Here's a search for the biaxial strain in the (0001) plane at which MgZnO2 (R-3m) has a mean nearest-neighbour distance of 2.154 Å (tolerance 0.001 Å). All runs are SevenNet-l3i5, done in SevenNet. The calculations can only be done at 0, +0.75, +1.5 and +2.25 %. Any answer has to come from that set.

First run: 0 %, giving 2.139 Å. The current value is too low, and stretching a crystal usually moves its atoms apart. That makes +0.75 % the sensible next step. It gave 2.146 Å. Drawing a straight line through the last two results puts the target at roughly +1.61 %. The closest available setting, +1.5 %, gives 2.154 Å. That's within the tolerance, so the search is done.